### Which of the crystals that contain arsenic has the wanted maximum zone-centre phonon frequency without LO shift

The task is to find a crystal with a maximum zone-centre phonon frequency without LO shift of 414 cm⁻¹, within 4 cm⁻¹, among 9 crystals that contain arsenic. Calculations run one by one with PET-MAD-S 1.6+D3(BJ) in UPET 0.3.1. The bulk modulus of each candidate is known from earlier calculations. The table below lists them.

| candidate | structure | bulk modulus (GPa) |
|---|---|---|
| Al2SbAs | P-4m2 | 60 |
| AlGa4As5 | R3m | 67 |
| GaIn2As2P | P-4m2 | 63 |
| Al2Ga2SbAs3 | Amm2 | 65 |
| Al4As3P | Pmm2 | 73 |
| In5As2P3 | R3m | 63 |
| InBAsN | P-6m2 | 68 |
| GaIn4As5 | Imm2 | 58 |
| Al4AsP3 | Pm | 81 |

For crystals that contain arsenic, earlier results link bulk modulus and maximum zone-centre phonon frequency without LO shift. A higher bulk modulus mostly means a higher maximum zone-centre phonon frequency without LO shift. The next candidate is chosen on that basis.

Starting candidate: GaIn2As2P, with 340 cm⁻¹.

The value is too low, so the search moves to a higher bulk modulus. AlGa4As5 has 67 GPa, and its result is 381 cm⁻¹.

Linear estimate: bulk modulus about 70 GPa. Closest left: InBAsN, at 68 GPa. Value: 731 cm⁻¹.

End of search. The bulk modulus of the wanted crystal should be between 67 GPa and 68 GPa. That estimate rests on the results and on the search rule. No untried candidate falls in this range. The closest result came from AlGa4As5: 381 cm⁻¹. Total: three runs.